Using PBE in VASP, I searched for the biaxial strain in the (001) plane that brings the maximum atomic spin moment of Co8Si3Ge (Pm) to 0.61 μB, within 0.01 μB. Runs can be done at 0, +0.5, +1 and +1.5 % and at no other setting.

I began with a run at +0.5 % and got 0.58 μB.

The result lies below the target, but one run says nothing about the direction, so I added a run at 0 %. That gave 0.54 μB.

Following a straight line through the last two runs leads to about +0.88 %. The nearest available setting, +1 %, gave 0.61 μB.

Since this lies within the tolerance, no further runs were needed. The search took three runs in total.